We want a crystal with a change in volume per atom of 3.55 %, give or take 0.20 %, from a set of 10 point defects in crystals that contain oxygen. Each candidate gets its own PBEsol+D3 calculation in SIESTA 5.4.2. We have the distance to the site's neighbours for all candidates from earlier calculations. They are listed here.

```
candidate  crystal structure                                                             defect  mean distance to neighbours (Å)
LiO                 P6_3/mmc                                          K-doped, cell of 32 atoms                           2.2771
Si2GeSnO8               Cmm2                                                            12.5% H                           2.0396
Ba2PbO4               I4/mmm                                                              5% Cl                           2.5689
SiO2                   I-42d  Al-doped, +1% biaxial strain in the (001) plane, cell of 24 atoms                           1.7545
MgZn4O5                I-4m2                                                             25% Al                           1.8414
ZnO                 wurtzite                                                            12.5% N                           1.9204
AlInCdO4                Imma                                         Sb-doped, cell of 28 atoms                           2.2102
MgZnO2                Pmn2_1                      25% Al, +2% biaxial strain in the (001) plane                           1.8304
SrCaAu4O8                I-4                                                           6.25% Cl                           2.3432
Bi2SeO2               I4/mmm                                                             10% Ga                           1.9287
```

Earlier results for point defects in crystals that contain oxygen show that those with a larger distance to the site's neighbours mostly have a larger change in volume per atom. We use this to choose the next candidate.

1. First up is Bi2SeO2 with 10% Ga, with a change in volume per atom of -1.26 %.
2. That is too low, so next is a crystal with a larger distance to the site's neighbours. This is SrCaAu4O8 with 6.25% Cl, at 2.3432 Å, and it gives 3.50 %.

Found it after two runs. The search ends.